Screening films with (010) faces by electron affinity

Goal: an electron affinity of 3.521 eV, within 0.070 eV, among 12 films with (010) faces. The electron affinity comes from revPBE calculations in SIESTA 5.4.2, one candidate at a time. The structures used here come from earlier relaxations with PBEsol. The following table shows the band gap of the candidates, as obtained in earlier calculations.

```
candidate           crystal structure    film  band gap (eV)
Ge2Sb2Te5(010)                     Cm   6.0 Å            0.5
ScAlN2(010)                      C2/m   7.6 Å            0.7
Pb5Te3Se2(010)                   C2/m   9.5 Å            0.9
Al2GaIn3As3P3(010)                 Cm   6.1 Å            0.5
Ca2CuO3(010)                     Immm   7.6 Å            0.6
Na2LiN3O6(010)                   Imm2   5.1 Å            2.4
Na2MnCl4(010)                    Pbam  17.6 Å            2.1
CsPbI3(010)                      Pnma   4.8 Å            3.3
Ga3SbAs2(010)                    Imm2  12.3 Å            0.7
HfTiO4(010)                  P2_12_12  10.2 Å            2.9
Si4GeC3(010)                       Cm   6.4 Å            0.6
YSc2AlN4(010)                      Cm   6.3 Å            1.7
```

For films with (010) faces, those whose band gap is larger have mostly had an electron affinity that is smaller, according to earlier results. That guides which candidate comes next.

1. Starting with Si4GeC3(010), the electron affinity is 4.088 eV.
2. The result is above the target. I turn to a crystal with a larger band gap, YSc2AlN4(010) (1.7 eV), which gives 1.567 eV.
3. A linear estimate from the last two results gives a band gap of about 0.8 eV. The closest remaining candidate is Pb5Te3Se2(010) (0.9 eV). Its result is 3.490 eV.

This is the crystal that was looked for, so the search ends here.